Exercise: find the strain along [0001] under uniaxial stress for which the density of MgGeN2 (R-3m) equals 5.44 g/cm³ to within 0.01 g/cm³. We use PBEsol, as implemented in GPAW. The allowed settings are -0.8, 0, +0.8 and +1.6 %, and no others.

A first calculation at 0 % yields 5.48 g/cm³. We have a value that is too high. It is known that stretching a crystal usually lowers its density. That points the search toward +1.6 %. With +1.6 % we obtain 5.41 g/cm³. The linear estimate is +0.91 %. Of the available settings, +0.8 % is nearest. It yields 5.44 g/cm³. That is close enough to 5.44 g/cm³. No further run is needed.

The table below lists all runs described above. They appear in the order in which they were made.

```json
[
  {"strain (%)": 0, "density (g/cm³)": 5.48},
  {"strain (%)": 1.6, "density (g/cm³)": 5.41},
  {"strain (%)": 0.8, "density (g/cm³)": 5.44}
]
```